## Reaching a wanted in-plane stress in Al2Ru (Fddd) by adjusting the biaxial strain in the (001) plane

Using PET-OMAD-S in UPET, we search for the biaxial strain in the (001) plane at which the in-plane stress of Al2Ru (Fddd) equals 3.01 GPa to within 0.70 GPa. We should keep in mind that runs are possible only at -2, -1, +1 and +2 %.

Starting at −1 %, we obtain −3.54 GPa.

So far the result is too low. Physics tells us that more stretching needs more tensile stress, and following that hint we move to +2 %, where the value comes out at 5.94 GPa.

Fitting a straight line to the last two points, we expect the target at about +1.1 %, so the next run is at +1 %, the nearest available setting. It yields 3.13 GPa.

This meets the target of 3.01 GPa within the tolerance, which brings the search to an end.